Calculations with SevenNet-l3i5 in SevenNet were used to find the pressure that brought the lattice parameter b of Ti3CrCN3 (Cm) to 2.9974 Å, within 0.0010 Å. Settings available for the runs: 0, 1.5, 3, 4.5 and 6 GPa. Nothing in between could be run.

A first calculation at 0 GPa gave 3.0020 Å. The value so far was too high. Since pressure usually shortens the lattice parameters, the next run used 3 GPa, on the side this pointed to, and gave 2.9916 Å. A linear estimate placed the target at about 1.3 GPa. The run was made at 1.5 GPa instead, as the nearest possible setting, and gave 2.9968 Å. That met the target within the tolerance. The search was closed after three runs.